Among 12 crystals that contain ruthenium, we seek a Debye temperature of 502.7 K, within 8.0 K. Each trial is one PET-MAD-S 1.6 calculation in UPET 0.3.1.

The candidates, with their known mean atomic mass:

| candidate | structure | mean atomic mass (u) |
|---|---|---|
| RuMoN2 | R-3m | 56.3 |
| Al6Ru | R-3 | 37.6 |
| TiNbRu2 | Heusler | 85.7 |
| TiRu | CsCl type | 74.5 |
| Li2AlRu | F-43m | 35.5 |
| Ti3Ru | Cmcm | 61.2 |
| TiRuWC | P-6m2 | 86.2 |
| TiRu2WO8 | P2/m | 46.8 |
| TiCuRu2 | P4/mmm | 78.4 |
| TiNbPtRu | P4mm | 109.2 |
| RuAs2 | Pnnm | 83.6 |
| TiAl5Ru6 | Cmmm | 65.8 |

Earlier results for crystals that contain ruthenium show that a higher mean atomic mass mostly goes with a lower Debye temperature. This guides the choice.

The search begins with TiNbPtRu, giving 296.3 K. Too low, so the next pick has a lower mean atomic mass: RuMoN2, 56.3 u, giving 509.5 K. Its value matches 502.7 K within the tolerance, so this is the crystal looked for.